We want the biaxial strain in the (010) plane at which the band gap of WMo3S8 (Pmm2) reaches 0.829 eV, within 0.020 eV, and we find it with r2SCAN+D3(BJ) calculations in VASP. The settings we can actually compute are -1, 0, +1 and +2 %, and that is the full list.

Running first at 0 %, we get 0.987 eV.

That is too high, and one run doesn't tell us which way to go, so we try +1 % next, which gives 0.825 eV.

We now hit 0.829 eV within the tolerance, which finishes the search after two runs.